Which of 14 films with (100) faces has an ionisation energy of 7.151 eV, within 0.090 eV? The ionisation energy is calculated for one candidate at a time, with r2SCAN in the unnamed code. We start from known values of the band gap. Earlier calculations give them for all candidates, as listed below.

```
candidate	crystal structure	film	band gap (eV)
MgZn2Te3(100)	Imm2	10.9 Å	2.4
In5Sb2P3(100)	Imm2	6.5 Å	0.8
LaTaSi2O8(100)	I-4m2	10.3 Å	3.4
Ca2SnO4(100)	Pbam	5.7 Å	2.0
MgZn4O5(100)	C2/m	17.4 Å	0.2
LiLaTiO4(100)	P4/nmm	3.8 Å	4.0
ZrO2(100)	P4_2/nmc	10.9 Å	4.0
Ga3As2P(100)	I-4m2	10.0 Å	1.1
CaLi2SiO4(100)	I-42m	7.5 Å	4.2
SrCu2SiS4(100)	I-42m	9.2 Å	1.7
TiWO5(100)	Pmn2_1	9.4 Å	1.5
NaLuSeS(100)	I4_1md	11.2 Å	2.6
In3AsP2(100)	Imm2	4.2 Å	2.0
GaCuO2(100)	Pna2_1	8.0 Å	0.6
```

For films with (100) faces, earlier results link the band gap and the ionisation energy. A larger band gap mostly means a higher ionisation energy. The choice of candidates follows this rule.

We start with MgZn2Te3(100), which gives 5.626 eV.

This is too low, so the next candidate has a larger band gap: CaLi2SiO4(100), with 4.2 eV. It gives 7.186 eV.

The result is close enough to the target of 7.151 eV. This crystal is the answer, found after two runs.